Question: which of 12 crystals that contain nitrogen has a density of 8.200 g/cm³, within 0.300 g/cm³? The density is calculated with r2SCAN+SOC in the unnamed plane-wave code, one candidate at a time.

Known beforehand: the mean atomic mass of every candidate.

| candidate | structure | mean atomic mass (u) |
|---|---|---|
| MoN | NiAs type | 54.98 |
| ZrVW2N2 | Amm2 | 89.64 |
| ZrNb3N4 | Pmm2 | 53.25 |
| ZrHfN | Cmmm | 94.57 |
| WN | wurtzite | 98.92 |
| ZrNbN2 | P-6m2 | 53.04 |
| ZrHf2N | Cmmm | 115.55 |
| Hf3Ta5N8 | Amm2 | 97.02 |
| YN | rock salt | 51.46 |
| HfW2N3 | I4/mmm | 98.03 |
| RuMo3N4 | P-6m2 | 55.62 |
| Ti2TaWN2 | P4mm | 81.42 |

Earlier data on crystals that contain nitrogen help here. Those with a higher mean atomic mass tend to have a higher density. So the mean atomic mass points to the next candidate.

For YN, the first candidate, the calculation gives 5.826 g/cm³.

The value falls short. The choice moves to a higher mean atomic mass: Ti2TaWN2, at 81.42 u. It gives 11.016 g/cm³.

The result is above the target. So the next pick is RuMo3N4, with a lower mean atomic mass of 55.62 u. It gives 9.163 g/cm³.

The last result is too high. So a crystal with a lower mean atomic mass is next: ZrNbN2, with 53.04 u. It gives 7.798 g/cm³.

Too low. Next comes a crystal with a higher mean atomic mass, MoN (54.98 u). Result: 9.084 g/cm³.

Too high. Next comes a crystal with a lower mean atomic mass, ZrNb3N4 (53.25 u). Result: 8.059 g/cm³.

This crystal matches the target 8.200 g/cm³. The search stops after six runs.